This section describes a search for the strain along [0001] under uniaxial stress at which the calculated transverse strain of SiO2 (P3_221) equals 0.248 % within 0.050 %. All runs used Vashishta as implemented in LAMMPS. Runs are available at -2, -1, +1 and +2 % and at no other settings.

Starting at +2 %, we obtain -0.482 %. Given that a crystal that is stretched in one direction usually shrinks across it, and that the value found so far is too low, the search continues at +1 %. The result there is -0.258 %. A straight line through the last two runs reaches the target at about -1.3 %. The nearest available setting is -1 %, which gives 0.265 %. With the target of 0.248 % now matched within the tolerance, the search ends after three runs.